Determination of the biaxial strain in the (0001) plane that yields a target density of states near the Fermi level in HfNb4C3 (P6_3/mmc)

Using Quantum ESPRESSO at the PBEsol level, we search for the biaxial strain in the (0001) plane at which the density of states near the Fermi level of HfNb4C3 (P6_3/mmc) equals 0.521 states/eV per atom within 0.006 states/eV per atom. In the present work, only the settings -3, -1.5, 0, +1.5 and +3 % were accessible to calculation.

A first calculation is made at 0 %, giving 0.567 states/eV per atom. This value is too high, and since a single run does not indicate the direction of change, a second run is made at +3 %. It gives 0.636 states/eV per atom.

From a linear estimate through the last two points, the target is expected near -2.0 %. We therefore run at -1.5 %, the closest available setting, and obtain 0.540 states/eV per atom. A linear estimate from the last two runs gives about -2.4 %. The nearest setting that can be used is -3 %, yielding 0.517 states/eV per atom. The target is thus met at -3 %, where the value is 0.517 states/eV per atom. In total, four runs were needed.

All runs described above are collected in the table below, in chronological order.

<table>
<tr><th>strain (%)</th><th>DOS within 0.4 eV of the Fermi level (states/eV per atom)</th></tr>
<tr><td>0</td><td>0.567</td></tr>
<tr><td>3</td><td>0.636</td></tr>
<tr><td>-1.5</td><td>0.540</td></tr>
<tr><td>-3</td><td>0.517</td></tr>
</table>